# A worked example: pressure and the band gap of NbPb2BiO6 (Pmm2)

Our question: at what pressure does the band gap of NbPb2BiO6 (Pmm2) reach 1.23 eV, within 0.02 eV? We answer it with rev-vdW-DF2 calculations in Quantum ESPRESSO. We can only run the calculation at a fixed set of settings. These are 0, 2, 4 and 6 GPa.

Run one, at 4 GPa, gives 1.10 eV. The value is below the target. With a single point we cannot yet see the direction. We try 0 GPa. The result is 1.37 eV.

Draw a straight line through the last two runs. It reaches the target at about 2.1 GPa. The nearest available setting is 2 GPa. It gives 1.22 eV. That is within the tolerance, so the search ends.

Here is the full list of runs. The order is the order of calculation.

```
pressure (GPa)  band gap (eV)
4                        1.10
0                        1.37
2                        1.22
```